For FeNi9Pt2 (P4/mmm), the biaxial strain in the (110) plane is varied until the density reaches 11.518 g/cm³, within 0.020 g/cm³. Each value comes from EAM in LAMMPS. Settings available for runs: 0, +1, +2 and +3 %. Intermediate values are not covered.

At 0 %, the calculation gives 11.959 g/cm³. Stretching a crystal usually lowers its density. With the value so far too high, the search continues at +1 %, which yields 11.820 g/cm³. A straight line through the last two runs reaches the target at about +3.2 %. The nearest available setting is +3 %, which gives 11.526 g/cm³. That is close enough to the target of 11.518 g/cm³, and no further runs are needed.

All runs from this page are collected below in the order they were carried out.

\begin{tabular}{lr}
\hline
strain (\%) & density (g/cm³) \\
\hline
0 & 11.959 \\
1 & 11.820 \\
3 & 11.526 \\
\hline
\end{tabular}